This memo reports a search among 12 crystals of space group Pm for one with a transverse speed of sound of 1.572 km/s, to within 0.100 km/s. Candidates are calculated one after another with PET-OMat-S using UPET. The table below lists the mean nearest-neighbour distance of each candidate, taken from earlier calculations.

\begin{tabular}{lr}
\hline
candidate & mean nearest-neighbour distance (Å) \\
\hline
In3Ni3Sn2 & 2.6416 \\
HfTi7Si8 & 2.4965 \\
YScAl2N4 & 1.9672 \\
TaCo3Ni3Mo & 2.4954 \\
ScZnAlSnN4 & 2.0005 \\
Co2Pt2SiGe3 & 2.3767 \\
MnCoNi2B4 & 1.9584 \\
Ni2IrSi2Ge & 2.3907 \\
Ni3PtSi4 & 2.3201 \\
TiNiWMoGe8 & 2.5814 \\
MgZn3Te2SeS & 2.5038 \\
Pb8Te3SeS4 & 3.0243 \\
\hline
\end{tabular}

Among crystals of space group Pm, a larger mean nearest-neighbour distance has mostly gone with a lower transverse speed of sound in earlier results, and the search uses this as a guide.

HfTi7Si8 was calculated first and gives 4.277 km/s. Too high. Moving to a larger mean nearest-neighbour distance, the next candidate is In3Ni3Sn2 (2.6416 Å), which gives 1.542 km/s. Since this crystal fits, the search stops after two runs.